Search across 13 single layers. Target in-plane Young's modulus: 125 N/m ± 3 N/m. Each candidate is run with MACE-MPA-0+D3(BJ) in MACE 0.3.16. Earlier calculations supply mean nearest-neighbour distance for all candidates, listed below.

| candidate | mean nearest-neighbour distance (Å) |
|---|---|
| BiSbTe3 | 3.05 |
| Bi2Se3 | 2.90 |
| WMoS4 | 2.41 |
| Bi2S3 | 2.79 |
| InSbTeSe2 | 2.82 |
| InTe | 2.82 |
| Bi2Te3 | 3.09 |
| B2PN | 1.54 |
| WMoSe4 | 2.53 |
| MnCl2 | 2.55 |
| SnS2 | 2.59 |
| GaSe | 2.46 |
| ScSbTe3 | 2.93 |

Among single layers, earlier results link a larger mean nearest-neighbour distance to a lower in-plane Young's modulus in most cases. The search uses this to pick the next candidate.

1. The first crystal calculated is Bi2S3, with an in-plane Young's modulus of 57 N/m.
2. Result too low. Next candidate WMoS4, mean nearest-neighbour distance 2.41 Å, smaller than before. Result 154 N/m.
3. The last two points, joined by a straight line, reach the target at mean nearest-neighbour distance ≈ 2.52 Å. Next WMoSe4 (2.53 Å): 124 N/m.

Target met. This crystal ends the search after three runs.